**Biaxial strain in the (0001) plane and the basal-plane Drude plasma energy of Ti (hcp)**

Goal: find the biaxial strain in the (0001) plane at which the basal-plane Drude plasma energy of Ti (hcp) reaches 3.974 eV, within 0.010 eV. Calculations with PBEsol in the unnamed code are used to answer this. Available settings for the runs: -1.6, -0.8, 0, +0.8 and +1.6 %, and no others.

Run 1, at 0 %, comes out at 3.909 eV. This falls short of the target, but a single result does not fix the direction, so the second calculation is placed at -0.8 %. It comes out at 3.852 eV. Drawing a straight line through the two latest results puts the target at about +0.91 %, so +0.8 % is used as the nearest available setting. Result: 3.975 eV. That is within tolerance, so the search stops here.